**Screening crystals that contain gallium for a specified effective electron mass**

This entry documents a search among 11 crystals that contain gallium for an effective electron mass of 1.137 mₑ (tolerance 0.020 mₑ), evaluating candidates individually with vdW-DF2 in SIESTA. Prior to these calculations, all structures had been relaxed using PBE. Earlier calculations give the following values of minimum direct gap for the candidates.

```
candidate,minimum direct gap (eV)
Ga5As2P3 (R3m),0.681
LaGa2BiO6 (P-3m1),2.535
GaIn2BiO6 (R3),2.438
ScGaIn2O6 (R3),2.291
YGa2InN4 (Cm),0.763
AlGaIn2O6 (R3),2.023
AlGaIn2N4 (Cm),0.880
AlGaIn2P4 (R3m),0.794
Ga2InB3N6 (P3m1),0.744
LuGaIn2O6 (R3),1.966
Sc5GaN6 (C2/m),0.589
```

For crystals that contain gallium, earlier results indicate that minimum direct gap and effective electron mass mostly rise together. Candidates with a larger minimum direct gap are therefore expected to have a larger effective electron mass.

Sc5GaN6 is taken first. Its effective electron mass comes out as 0.270 mₑ.

Since the result is below target, GaIn2BiO6 is chosen for its larger minimum direct gap of 2.438 eV. It gives 1.134 mₑ.

The result is close enough to 1.137 mₑ, so this is the crystal that was looked for. The search took two runs.